## Searching among crystals of space group P-3m1 that contain sulfur for a target bulk modulus

Out of 8 crystals of space group P-3m1 that contain sulfur, I looked for one with a bulk modulus of 42.80 GPa, within 0.20 GPa. Each candidate was calculated in turn using r2SCAN+D3(BJ) in VASP 6.6.1.

The following table shows the mean nearest-neighbour distance of each candidate, which was obtained in earlier calculations.

```
candidate	mean nearest-neighbour distance (Å)
Zr3SiS8	2.433
ZrSeS	2.646
HfSeS	2.588
Zr2Se3S	2.638
TiSeS	2.482
SnSeS	2.641
Zr2SeS3	2.584
ZrSi3S8	2.351
```

Previous results indicate that, for crystals of space group P-3m1 that contain sulfur, those with a larger mean nearest-neighbour distance tend to have a lower bulk modulus. I used this to select the candidates.

I began with TiSeS, which gives 40.92 GPa. As this is too low, a crystal with a smaller mean nearest-neighbour distance was needed, and Zr3SiS8, at 2.433 Å, gives 39.18 GPa. This is further from the target than before, despite the mean nearest-neighbour distance of Zr3SiS8, so the mean nearest-neighbour distance alone cannot guide the search. I carried on nonetheless. Since the result is too low, I moved to ZrSi3S8, whose mean nearest-neighbour distance is smaller at 2.351 Å, and this gives 42.85 GPa. This lies close enough to the target of 42.80 GPa, so the search ended with this crystal after three runs.